Finding the share of As replaced by Sb that gives AlInAsP (Pmm2) a chosen lattice parameter a

Goal: a lattice parameter a of 4.191 Å for AlInAsP (Pmm2), within 0.006 Å, by choosing the share of As replaced by Sb. Method: PET-OMat-S, run in UPET. Runs are available only at 0, 33.3, 66.7 and 100 %.

The starting point is 100 %. There the value is 4.230 Å. The search starts at the edge of the range of settings. That first value is already too high. So every remaining candidate lies on one side. Next comes 66.7 %. The result is 4.191 Å. The result is close enough to 4.191 Å. The search is complete after two runs.